Using PET-MAD-S 1.6 in UPET, we search for the share of O replaced by Te at which the volume per atom of Li2O (antifluorite) equals 18.4 Å³ to within 0.7 Å³. Here the choice is limited: a run can be performed at 0, 25, 75 and 100 %, and at no other setting.

The search opens with a run at 0 %, which gives 8.0 Å³. The first run was made at one end of the range of settings, and its value came out too low. Only settings on one side of it are left to try, so we turn next to 25 %, which gives 11.5 Å³. If we draw a straight line through the last two results, it meets the target at roughly 74 %. We therefore run at 75 %, the closest setting available, and obtain 18.5 Å³. The result therefore lies close enough to the target of 18.4 Å³, and we stop after three runs.

To summarise the procedure, the table lists every run described so far, in the sequence in which it was performed.

\begin{tabular}{lr}
\hline
share replaced (\%) & volume per atom (Å³) \\
\hline
0 & 8.0 \\
25 & 11.5 \\
75 & 18.5 \\
\hline
\end{tabular}